**Matching a target mean nearest-neighbour distance within crystals that contain barium**

Which of 14 crystals that contain barium has a mean nearest-neighbour distance of 3.037 Å, within 0.060 Å? Runs with PBE in VASP test one candidate at a time.

The table gives the known mean atomic mass of each candidate.

```
candidate,structure,mean atomic mass (u)
Ba2AgSb,Heusler,126.1
BaAl2Si2,Pnma,49.5
Ba2MgTeO6,Fm-3m,52.3
Ba4NaSb3O,I4/mcm,106.0
Ba2ZrTaO6,P4/mmm,64.3
BaSr2Hf3O9,Cmmm,66.1
BaCaHf2O6,P4mm,63.0
Ba2HfPbO6,Fm-3m,75.6
BaMnO3,cubic perovskite,48.1
Ba3SrBiSb,Pmmm,138.4
BaZr2PbO6,Cmcm,62.3
Ba3CaNb2O9,P-3m1,52.1
BaCdBiF,P4/nmm,119.4
BaMo2As2,I4/mmm,95.8
```

Among crystals that contain barium, a higher mean atomic mass mostly goes with a larger mean nearest-neighbour distance, according to earlier results. We use this to choose the next candidate. First candidate: BaSr2Hf3O9. Its mean nearest-neighbour distance comes out at 2.239 Å. This is too low. The next choice is BaCdBiF, whose mean atomic mass is higher, at 119.4 u. It gives 2.888 Å. A straight line through the last two results puts the target at a mean atomic mass of about 131.6 u. Closest among those left is Ba2AgSb (126.1 u), which gives 3.616 Å. Status after three runs: no crystal found. The wanted mean atomic mass lies between 119.4 u and 126.1 u, according to the data and the search rule. No candidate left to try has a mean atomic mass in this window. The closest result came from BaCdBiF (2.888 Å).